### Screening crystals that contain yttrium for a target Young's modulus

The task is to find, among 16 crystals that contain yttrium, a crystal whose Young's modulus is 307 GPa within 9 GPa. Each candidate is computed in turn with SevenNet-l3i5 in SevenNet. Earlier calculations give the following values of volume per atom for the candidates.

| candidate | structure | volume per atom (Å³) |
|---|---|---|
| Y3AlN4 | Pm | 15.85 |
| YSc2GaN4 | I4/mmm | 12.05 |
| Y4InCu3 | Im-3m | 22.90 |
| YP | rock salt | 22.88 |
| NaYSi2O6 | P4/mmm | 9.30 |
| NaYZr2O6 | Pmm2 | 15.43 |
| YScN2 | P4/mmm | 13.32 |
| La5YO9 | P3m1 | 16.17 |
| NdYTa2O8 | P2 | 13.12 |
| YTaPb2S6 | C2/m | 24.74 |
| Y2VPO8 | I-4m2 | 13.14 |
| Y2VGaO7 | Cm | 14.95 |
| YAlGa | Cmcm | 20.93 |
| LaYNb2O8 | C2 | 13.58 |
| NaLiY2Se4 | Cm | 24.70 |
| LuYCu2 | Heusler | 20.23 |

Here we rely on earlier results for crystals that contain yttrium, in which a larger volume per atom mostly goes together with a lower Young's modulus.

Starting with NaLiY2Se4, the calculation gives a Young's modulus of 57 GPa.

To bring the value up, the next candidate has a smaller volume per atom: NaYSi2O6 (9.30 Å³). It returns 307 GPa.

This is the crystal we were looking for, so the search ends.